# Choice of biaxial strain in the (001) plane for a target maximum zone-centre phonon frequency without LO shift in GaAlP2 (P-4m2)

I ask at which biaxial strain in the (001) plane the maximum zone-centre phonon frequency without LO shift of GaAlP2 (P-4m2) reaches 418.9 cm⁻¹, within 0.4 cm⁻¹, and answer it with PBE calculations in VASP. Calculations can be done at -1, -0.5, 0, +0.5 and +1 % and at no other settings.

The run at −1 % comes first and gives 427.7 cm⁻¹. I began at an extreme setting, and the value came out too high. That leaves the settings on a single side, and of these I take −0.5 % next. The result is 425.6 cm⁻¹.

From the last two runs, a straight line points to about +1.10 %. At +1 %, the nearest available setting, the result is 419.1 cm⁻¹. This meets the target of 418.9 cm⁻¹ within the tolerance, so no further run is needed.

Below, in order of execution, are all the runs covered in this entry.

```
strain (%)  max. phonon at Γ, no LO shift (cm⁻¹)
−1                                         427.7
−0.5                                       425.6
1                                          419.1
```